## Finding the biaxial strain in the (0001) plane at which ScFeBi2O6 (R3) reaches a chosen mean nearest-neighbour distance

Using VASP 6.6.1 with PBEsol, several runs were made to find the biaxial strain in the (0001) plane at which ScFeBi2O6 (R3) has a mean nearest-neighbour distance of 2.047 Å, allowing a difference of 0.001 Å. Only a fixed set of settings is available for the runs, namely -2.4, -1.2, 0, +1.2 and +2.4 %.

Starting at 0 %, the calculated value is 2.060 Å.

The current result is too high. From physics it is known that stretching a crystal usually moves its atoms apart. Following this, the next run used -2.4 % and gave 2.047 Å. This meets the target of 2.047 Å within the tolerance, and the search ends.